Finding the biaxial strain in the (0001) plane that gives Cd (hcp) a target mean nearest-neighbour distance

We want the mean nearest-neighbour distance of Cd (hcp) to come to 3.0316 Å, give or take 0.0060 Å, and we look for the biaxial strain in the (0001) plane that does this. Each run is a PBE calculation in GPAW. We can only run the calculation at the following settings: -2, -1, 0, +1 and +2 %.

We start at 0 % and obtain 3.0197 Å. So far the result is too low. We know that stretching a crystal usually moves its atoms apart, and this tells us which side to move to. The next setting is +2 %, and it gives 3.0804 Å.

Between 0 % and +2 % the result crosses the target, so we go to +1 % and obtain 3.0502 Å. The target of 3.0316 Å falls between the results for 0 % and +1 %, but both miss it by more than the tolerance. Of the two, 0 % is closer, giving 3.0197 Å. Interpolating linearly between them, we would reach 3.0316 Å at about +0.4 %.